# Finding the shear strain between [010] and [100] that gives Al3Ga2InN6 (Cm) the wanted minimum direct gap

We look for the shear strain between [010] and [100] at which Al3Ga2InN6 (Cm) has a minimum direct gap of 1.907 eV, within 0.004 eV, and run PBE calculations in CP2K to find it. The workflow accepts only 0, +2.25, +4.5 and +6.75 % as settings, so the answer has to come from this list.

At 0 %, the first calculation yields 1.995 eV. Our first run sits at an extreme setting, and its value comes out too high. Only settings on one side remain, so we try +2.25 % next, which gives 1.984 eV. We keep going the same way and try +6.75 %, which gives 1.908 eV. This meets the target of 1.907 eV within the tolerance, which ends the search after three runs.

The following table collects the runs described above in the order in which they were carried out.

```
strain (%)  minimum direct gap (eV)
0                             1.995
2.25                          1.984
6.75                          1.908
```